Sought here is a crystal among 9 crystals of four elements with an effective electron mass of 0.232 mₑ, within 0.030 mₑ. Values come from PBE in SIESTA, one candidate at a time. Geometries come from an earlier relaxation with PBEsol. Listed below is the minimum direct gap for each candidate, taken from earlier calculations.

```
candidate   structure  minimum direct gap (eV)
BaCdAsF        P4/nmm                      1.1
LaAl2SbO6         R32                      1.9
HfAl2PbO6       I-42m                      3.4
Al3In2As4P       Imm2                      1.3
NaHf2BiO6       I-42m                      2.4
YSc2Ga2N5         R3m                      1.4
SrZrAl2O6      P4/mmm                      2.4
NaLiNb2O6          R3                      3.1
Na6LiAgS4        C2/m                      2.7
```

Earlier results for crystals of four elements show that those with a larger minimum direct gap mostly have a larger effective electron mass. This guides the choice.

For LaAl2SbO6, the first candidate, the effective electron mass is 0.289 mₑ. Too high. Turning to a smaller minimum direct gap, the next candidate is YSc2Ga2N5 (1.4 eV), which gives 0.409 mₑ. This time the rule fails: YSc2Ga2N5 moves away from the target, so more than minimum direct gap is at play. The search proceeds. With the value too high, BaCdAsF is tried next for its smaller minimum direct gap of 1.1 eV. Result: 0.237 mₑ. BaCdAsF meets the target of 0.232 mₑ with 0.237 mₑ, after three runs.